**Search over biaxial strain in the (001) plane for a target mean nearest-neighbour distance of Zn5TeSe3S (Imm2)**

This section determines the biaxial strain in the (001) plane for which Zn5TeSe3S (Imm2) has a mean nearest-neighbour distance of 2.457 Å, with a tolerance of 0.002 Å. The calculations were done with LAMMPS at the Stillinger-Weber level. Only the settings -1.5, 0, +1.5 and +3 % can be run.

The first run, at −1.5 %, gives 2.446 Å.

The last value is too low. Because stretching a crystal usually moves its atoms apart, the search moves to 0 %. The result there is 2.457 Å.

The result is within the tolerance, so no further runs are needed. Total: two runs.